The aim is to find the biaxial strain in the (001) plane at which the minimum direct gap of YSc4In3N8 (Pm) reaches 0.982 eV, to within 0.007 eV. This is answered with PBEsol calculations in SIESTA. Structural relaxation was carried out separately, with r2SCAN, before the present calculations were run. Only the settings -1.6, -0.8, 0, +0.8 and +1.6 % are available for these runs.

The first run, at −1.6 %, gives 0.828 eV. The first run was made at one end of the range of settings, and its value came out too low. Only settings on one side of it therefore remain, so 0 % was run next, giving 0.934 eV. A straight line through the last two runs reaches the target at about +0.72 %. The nearest available setting is +0.8 %, which gives 0.982 eV. The target is reached to within tolerance, and the search ends.